Among 13 crystals that contain tin, we looked for a volume per atom of 21.9 Å³, within 0.6 Å³. The volume per atom was computed with r2SCAN+D3(BJ) in VASP for one candidate at a time.

The table lists the mean atomic mass of each candidate, which was already known.

```
candidate   structure  mean atomic mass (u)
Hg2GeSnO5        P3m1                 74.72
HfSnS4           P3m1                 70.91
Si4GeSnC2         I-4                 40.96
PtSn2S6          C2/m                 69.43
ZrSnSe2S2          Pm                 72.00
TaSnS4          P-6m2                 71.32
AlSnTe3         P-31m                105.70
Sn2TeSe2S          Pm                 92.50
PtSnSe4          P3m1                104.95
ZrSn2S6          C2/m                 57.89
CaHg2SnO5        P3m1                 71.11
In2CdSnO6       P-3m1                 55.68
Pt2Sn2SeS7         Cm                 77.58
```

For crystals that contain tin, earlier results show that the volume per atom is mostly larger where the mean atomic mass is higher. The search made use of this.

The first candidate is HfSnS4. Its volume per atom is 22.7 Å³.

The value is too high. The next candidate, PtSn2S6, has a lower mean atomic mass of 69.43 u and gives 21.6 Å³.

This is the crystal that was sought.